## Tuning the lattice parameter a of TiO2 (P6_222) through the share of Ti replaced by Sn

Using GPAW 26.7.0 at the PBEsol level, I search for the share of Ti replaced by Sn that brings the lattice parameter a of TiO2 (P6_222) to 5.7111 Å, with a tolerance of 0.0100 Å. I could only run calculations at 0, 33.3, 66.7 and 100 %, so the answer is restricted to these settings.

The initial run at 33.3 % gives a value of 5.8046 Å. This is too high, and a single run does not show which direction to take, so I run a second calculation at 100 %. It gives 5.9679 Å. As the last step moved away from the target, the next run is at 0 %, on the other side. The result is 5.7146 Å. This matches the target of 5.7111 Å within the tolerance, so I stopped the search after three runs.